# Searching crystals of four elements for a given minimum direct gap

The task in this entry is to find, among 13 crystals of four elements, one whose minimum direct gap is 3.62 eV within 0.10 eV. Each candidate is calculated separately with TPSS in VASP. The structures used here had been relaxed beforehand with r2SCAN, not with the method of the calculations themselves.

For every candidate I already have the mean atomic mass, as the following table shows.

| candidate | mean atomic mass (u) |
|---|---|
| Sr2NbBiO6 (I4/m) | 57 |
| LaYAl2O6 (P4/mmm) | 38 |
| Y2CdP2Br2 (R3m) | 73 |
| ZrSnPb2O6 (Pmm2) | 72 |
| Ga2CuAgSe4 (I-4) | 78 |
| LaYMgO4 (I4mm) | 45 |
| LaYIn2O6 (P4/mmm) | 55 |
| ZnCd5Se3S3 (P3m1) | 80 |
| Hf2NbGaO8 (I-4) | 54 |
| Cd2SnPb2Se5 (R3m) | 115 |
| SrHfAl2O6 (R32) | 42 |
| Zn3TeSeS (Imm2) | 72 |
| Ba2TiSnO6 (Amm2) | 54 |

I choose candidates with the help of earlier results for crystals of four elements: in these, the mean atomic mass and the minimum direct gap mostly move in opposite directions, so a higher mean atomic mass points to a smaller minimum direct gap.

1. Beginning with LaYMgO4, I get 2.88 eV.
2. Too low. I therefore pick LaYAl2O6, whose mean atomic mass is lower at 38 u, and obtain 3.58 eV.

The search is complete after two runs, since this is the crystal sought.